Which biaxial strain in the (0001) plane gives Li2AgHF2 (P-3m1) the strain normal to the plane we want?

Using PBEsol in VASP, I look for the biaxial strain in the (0001) plane at which the strain normal to the plane of Li2AgHF2 (P-3m1) equals −1.7 %, within 0.2 %. I can only run the calculations at -3, -1.5, +1.5 and +3 %, so the answer must be picked from these settings.

At −1.5 %, the first result is 0.7 %. The value so far is too high. Since a crystal that is stretched in a plane usually gets thinner across it, I know which side to search on, and I try +3 % next. It gives −1.6 %. That is within the tolerance, which ends the search.